## Screening crystals of space group R3m that contain silver by Young's modulus

The goal here is to find, among 10 crystals of space group R3m that contain silver, a crystal with a Young's modulus of 93.2 GPa, within 3.0 GPa. Each candidate is calculated separately with MACE-MPA-0 in MACE.

The table below collects the volume per atom of the candidates, taken from earlier calculations.

```
candidate,volume per atom (Å³)
Al3CuAg,15.7
Li4InAg2Bi,19.1
Al7GaAg4,19.2
NiCu2Ag,13.4
CuAg3SO,20.9
LiAgO,12.5
La2AgIrSb2,27.9
CuAgIBr,29.6
Al2NiAg,15.0
Li3Ag2BrCl4,24.9
```

We can narrow the search with a trend seen in earlier results for crystals of space group R3m that contain silver: those with a larger volume per atom mostly have a lower Young's modulus.

The first candidate is Al7GaAg4, with a Young's modulus of 48.2 GPa. The value falls short of the target, so we go to a smaller volume per atom. For NiCu2Ag (volume per atom 13.4 Å³), the result is 120.0 GPa. The linear estimate from the last two results is a volume per atom of about 15.6 Å³. The closest remaining candidate is Al3CuAg, with 15.7 Å³, and it yields 78.0 GPa. Drawing a straight line through the previous two points, the target should be near a volume per atom of 14.9 Å³. The nearest remaining candidate is Al2NiAg, at 15.0 Å³, which gives 92.6 GPa. Since this is close enough to 93.2 GPa, we have found the crystal and stop here after four runs.